## A crystal with a set electron affinity among films that contain lithium

Looking among 10 films that contain lithium for an electron affinity of 2.343 eV within 0.070 eV. Electron affinity is calculated for one candidate at a time, with PBEsol in SIESTA. Before these runs, each structure was relaxed with PBE.

From earlier calculations, the candidates have the following band gaps.

| candidate | crystal structure | film | band gap (eV) |
|---|---|---|---|
| Li2CO3(001) | C2/c | 11.5 Å | 5.0 |
| Li3AgBrCl3(100) | I4mm | 10.3 Å | 2.8 |
| KLi2PS4(100) | I-42m | 9.8 Å | 2.6 |
| LiTaO3(0001) | R-3 | 14.5 Å | 4.4 |
| LiBC(11-20) | P6_3/mmc | 4.1 Å | 0.2 |
| Rb2LiFeF6(11-20) | P-3m1 | 6.1 Å | 1.6 |
| Li2TaNbO6(11-20) | R-3 | 7.8 Å | 2.6 |
| LiP5(100) | Pna2_1 | 10.5 Å | 0.6 |
| Li2ZrO3(010) | C2/c | 9.1 Å | 3.0 |
| LiAgF2(100) | Pmn2_1 | 9.4 Å | 1.1 |

For films that contain lithium, earlier results link a larger band gap mostly to a smaller electron affinity, which guides the next choice.

1. Start with LiAgF2(100). Its electron affinity is 4.841 eV.
2. This is too high, so a crystal with a larger band gap is taken next: Li2CO3(001), whose band gap is 5.0 eV. It gives 1.143 eV.
3. The value lies below the target, and a candidate with a smaller band gap is taken: Li2ZrO3(010) (3.0 eV), which gives 2.439 eV.
4. To bring the result down, LiTaO3(0001) was tried, having a larger band gap of 4.4 eV. It gives 2.362 eV.

That meets the target. The search ends with this crystal after four runs.